Out of 15 crystals that contain tin we seek one whose minimum direct gap is 4.09 eV to within 0.20 eV, computing the minimum direct gap for one candidate at a time with HSE06@PBE in GPAW. The geometries come from a prior relaxation with r2SCAN, a method other than the one used for the properties. For every candidate, the mean atomic mass is known in advance:

| candidate | structure | mean atomic mass (u) |
|---|---|---|
| Mg2GeSnO4 | Cm | 38 |
| SrHf2SnO6 | Amm2 | 66 |
| Ge3SnO8 | P2/m | 39 |
| SiSn | C2/m | 73 |
| Ba3Sn2 | P4_32_12 | 130 |
| Ge2SnTe2Se | P3m1 | 100 |
| Ca2ZrSnO6 | Fm-3m | 39 |
| ZrHfSn2O6 | Pmm2 | 60 |
| BaZr2SnO6 | Cmcm | 53 |
| Si2SnO6 | C222 | 30 |
| Mg4SiSnO8 | P3m1 | 27 |
| Sn4Se5S3 | Cm | 80 |
| SnPbO3 | Amm2 | 75 |
| Si4Ge5Sn | I-4 | 59 |
| ZnSnO2 | Imma | 54 |

A guide for the search comes from earlier results for crystals that contain tin. Within this group, a higher mean atomic mass mostly goes with a smaller minimum direct gap.

Ca2ZrSnO6 is calculated first, and its minimum direct gap is 5.43 eV. Because the last result exceeds the target, ZrHfSn2O6 is taken next for its higher mean atomic mass of 60 u. Its result is 2.82 eV. A linear estimate from the last two results places the target near a mean atomic mass of 50 u. The closest remaining candidate is BaZr2SnO6, with 53 u, which yields 4.00 eV. With this the search is complete. This crystal meets the target of 4.09 eV within the tolerance.